For CaHfO3 (cubic perovskite), we look for the pressure that brings the mean nearest-neighbour distance to 2.179 Å, within 0.002 Å. Each run uses r2SCAN in VASP. The runs are limited to 0, 3, 6, 9 and 12 GPa, and nothing in between.

We start at 0 GPa and get 2.202 Å. Right now we are too high. Here the physics helps: pressure usually brings the atoms closer together. That points us to 3 GPa, which gives 2.191 Å. A straight line through our last two results says about 6.3 GPa. We pick 6 GPa, the setting nearest to it, and get 2.180 Å. That is within the tolerance, so we stop here after three runs.